**A screen of crystals of three elements for a chosen density**

Among 12 crystals of three elements, we look for a density of 5.4 g/cm³ within 0.1 g/cm³. Candidates are run one after another with PBE in VASP. Each candidate's mean atomic mass is known beforehand and given below.

```
candidate  structure  mean atomic mass (u)
Ga5As2P3       I-4m2                  59.1
In2GeO4        P-42m                  52.3
Mg3PN          Pm-3m                  23.6
HfH3F           I4mm                  40.1
Mg3ZnO4         Cmmm                  25.3
Al4B3Sb           Pm                  32.8
MgTiF4        P4/mmm                  24.7
InSbO2        P6/mmm                  67.1
TmOsH          P-3m1                 120.1
Ti4HBr        P4/mmm                  45.4
Sr4HfO         F-43m                  90.8
Li3SiP2         R-3m                  18.5
```

Among crystals of three elements, a higher mean atomic mass has mostly gone with a higher density in earlier results, and the search uses this as a guide. The first candidate is Al4B3Sb, with a density of 3.9 g/cm³. Below target, so we choose a higher mean atomic mass. Ti4HBr (45.4 u) gives 4.6 g/cm³. The linear estimate from the last two results is a mean atomic mass of about 59.8 u. Ga5As2P3, with 59.1 u, is nearest among those left and gives 4.5 g/cm³. With Ga5As2P3, the value moved away from the target despite the rule of thumb. Since mean atomic mass does not settle it alone, the search continues. With the result too low, we turn to InSbO2, which has a higher mean atomic mass (67.1 u). Result: 5.4 g/cm³. Here the search ends, since this is the crystal that was looked for.